### Selecting from crystals of space group C2 that contain oxygen by minimum optical phonon frequency

Which of 12 crystals of space group C2 that contain oxygen has a minimum optical phonon frequency of 53 cm⁻¹, within 3 cm⁻¹? We calculate the minimum optical phonon frequency one candidate at a time with PBEsol in VASP. We start from the known mean atomic mass of all candidates:

<table>
<tr><th>candidate</th><th>mean atomic mass (u)</th></tr>
<tr><td>ZnSi2SnO7</td><td>32.0</td></tr>
<tr><td>Zr2HfO6</td><td>50.8</td></tr>
<tr><td>B3AsO6</td><td>20.3</td></tr>
<tr><td>Si2GeSnO8</td><td>31.3</td></tr>
<tr><td>LiCu4BiO4</td><td>53.4</td></tr>
<tr><td>Si3SnO8</td><td>27.6</td></tr>
<tr><td>TiC2O6</td><td>18.7</td></tr>
<tr><td>Zr2SnO6</td><td>44.1</td></tr>
<tr><td>In3Cu5O4</td><td>60.5</td></tr>
<tr><td>SiGeS2O2</td><td>32.8</td></tr>
<tr><td>ZrSi2O6</td><td>27.0</td></tr>
<tr><td>Sn2CO6</td><td>38.4</td></tr>
</table>

Among crystals of space group C2 that contain oxygen, a higher mean atomic mass mostly goes with a lower minimum optical phonon frequency, according to earlier results. This guides our choice of candidates.

The search begins with In3Cu5O4 and obtains 24 cm⁻¹. That is too low, so we take a crystal with a lower mean atomic mass: Zr2SnO6, with 44.1 u. It gives 52 cm⁻¹. This meets the target 53 cm⁻¹, so this crystal is the one we look for. The search ends after two runs.